## Tuning the volume per atom of SiS2 (Ibam) by biaxial strain in the (100) plane

At which biaxial strain in the (100) plane does the volume per atom of SiS2 (Ibam) reach 24.535 Å³, within 0.080 Å³? We answered this with calculations using MACE-MPA-0+D3(BJ) in MACE. The available runs are restricted to -2.4, -1.2, 0, +1.2 and +2.4 %, and intermediate settings were not computed.

We started at -1.2 %, which gives 23.815 Å³. The value so far is too low, and since stretching a crystal usually gives it more volume, the next run moved to 0 %, which gave 24.191 Å³. The last two runs, joined by a straight line, suggest roughly +1.1 %, and the nearest setting we could use, +1.2 %, yields 24.576 Å³. This is within the tolerance, which ends the search after three runs.